**A crystal with a prescribed electronic permittivity from among crystals that contain oxygen**

Among 16 crystals that contain oxygen, I looked for one with an electronic permittivity of 5.16 within 0.20, calculating the electronic permittivity with PBEsol in VASP for one candidate at a time. The following table gives the previously calculated band gap for each candidate.

\begin{tabular}{lr}
\hline
candidate & band gap (eV) \\
\hline
LiAlGeO4 (I-4) & 3.98 \\
Na2TaNbO6 (R3) & 2.60 \\
RbLiTa2O6 (P4/mmm) & 2.11 \\
TiPbSO2 (P4mm) & 0.87 \\
KAsCO (R3m) & 2.77 \\
Zr2HfTiO8 (Imm2) & 2.56 \\
K3NaTeSeO6 (P3) & 3.84 \\
La2MgGeO6 (R-3) & 4.44 \\
GeSnO3 (cubic perovskite) & 1.72 \\
Si3SnO8 (P2/m) & 2.98 \\
LuYP2O8 (I-4m2) & 5.98 \\
NaTaO3 (cubic perovskite) & 2.23 \\
Ti2ZnCdO6 (R3) & 3.07 \\
LiNb2HO6 (R3) & 2.98 \\
Cs3CuO (P6\_3/mmc) & 1.53 \\
MgGeO3 (Cmcm) & 2.77 \\
\hline
\end{tabular}

Within crystals that contain oxygen, earlier calculations show that the electronic permittivity mostly moves against the band gap, such that a larger band gap means a lower electronic permittivity. The search followed this trend.

My first calculation was for La2MgGeO6, giving 4.74. Since the result is below the target, the next candidate was LiAlGeO4, with a smaller band gap of 3.98 eV. This gave 2.86. With LiAlGeO4, the value went the wrong way, despite the rule of thumb. I conclude that the band gap is not all that counts, and I continued with the remaining candidates. Since the result is below the target, the next candidate was NaTaO3, with a smaller band gap of 2.23 eV. This gave 5.28. This agrees with 5.16 within the tolerance, so no further candidates needed to be examined.